Which of 12 crystals of space group P3m1 that contain phosphorus has a lattice parameter a of 3.89 Å, within 0.03 Å? To find out, the lattice parameter a is calculated with PBEsol in SIESTA 5.4.2 for one candidate at a time. The known values of the mean atomic mass for all candidates are collected in the table below.

<table>
<tr><th>candidate</th><th>mean atomic mass (u)</th></tr>
<tr><td>AlSb2AsP2</td><td>68</td></tr>
<tr><td>Zn2PI</td><td>72</td></tr>
<tr><td>GaIn2AsP2</td><td>73</td></tr>
<tr><td>AlInSbP</td><td>74</td></tr>
<tr><td>Al2PN</td><td>25</td></tr>
<tr><td>AlTlAsP</td><td>84</td></tr>
<tr><td>AlGaPN</td><td>35</td></tr>
<tr><td>AlGa2P3</td><td>43</td></tr>
<tr><td>AlGa2SbP2</td><td>58</td></tr>
<tr><td>AlInP2</td><td>51</td></tr>
<tr><td>In3SbAsP</td><td>95</td></tr>
<tr><td>ZnSiP2</td><td>39</td></tr>
</table>

To guide the choice, we rely on earlier results for crystals of space group P3m1 that contain phosphorus: in these, a higher mean atomic mass is mostly found together with a larger lattice parameter a.

The search opens with ZnSiP2, which gives 3.77 Å. To raise the value, the next candidate is AlInP2, with a higher mean atomic mass, namely 51 u. Its result is 4.03 Å. A linear estimate based on the last two points places the target at a mean atomic mass of roughly 45 u. We therefore calculate AlGa2P3, whose mean atomic mass of 43 u is closest, and obtain 3.88 Å. The result agrees with the target within the tolerance, so the search ends with this crystal.